### Setting the thickness of a film with (010) faces for a target mean nearest-neighbour distance in HfTiN (Cmmm)

At which thickness of a film with (010) faces does the mean nearest-neighbour distance of HfTiN (Cmmm) reach 2.122 Å, to within 0.002 Å? Calculations with r2SCAN in VASP answer the question. The available runs cover 3.7, 7.5, 11.2 and 14.9 Å and nothing in between.

We start at 3.7 Å and obtain 2.095 Å.
With the first run at an extreme setting already falling short, the search can move in one direction only. It continues with 7.5 Å and obtains 2.121 Å.
This lies close enough to the target to end the search.